### Finding the biaxial strain in the (0001) plane that gives CoSn (P6/mmm) a chosen density

Which biaxial strain in the (0001) plane yields a density of 9.123 g/cm³ (within 0.020 g/cm³) for CoSn (P6/mmm)? We answer with LDA calculations in GPAW 26.7.0. Runs are possible at 0, +1.2, +2.4 and +3.6 %, and at no other setting.

The search begins at 0 %, which gives 9.281 g/cm³. We know that stretching a crystal usually lowers its density. With the current value too high, this points to +1.2 %, which yields 9.118 g/cm³. The result meets the target 9.123 g/cm³ within the tolerance, and we stop here after two runs. Interpolation between the runs puts exactly 9.123 g/cm³ at about +1.16 %.